Which of 8 crystals that contain scandium has a formation energy of -0.47 eV/atom, to within 0.10 eV/atom? We calculate the formation energy with PBE in VASP, one candidate at a time.

As a guide, the following table lists the mean atomic mass of each candidate, which is known beforehand.

```
candidate  structure  mean atomic mass (u)
Lu2Sc6CN       Fm-3m                 64.57
Sc4In3N7        C2/m                 44.45
ScMnCr4        P-3m1                 51.31
ScInN2            C2                 46.95
YScAl2O6         R32                 28.38
Sc3CoGe3        Pnma                 58.81
Sc3InN4         C2/c                 38.21
Sc3TaO7       C222_1                 38.89
```

The choice is guided by what earlier results show for crystals that contain scandium, namely that a higher mean atomic mass mostly comes with a higher formation energy. Our first choice is Sc3InN4. Its formation energy is -1.33 eV/atom. The result lies below the target. We therefore move to Sc3CoGe3, with a higher mean atomic mass of 58.81 u, and obtain -0.75 eV/atom. The linear estimate from the last two results places the target near a mean atomic mass of 68.75 u. The closest remaining candidate is Lu2Sc6CN, at 64.57 u, which yields -0.34 eV/atom. It is worth recording where this search finishes. The bounds on the mean atomic mass are 58.81 u and 64.57 u, fixed by the results so far and by the guiding rule, and no untried crystal falls between them. The best we managed was -0.34 eV/atom, for Lu2Sc6CN, after three runs in total.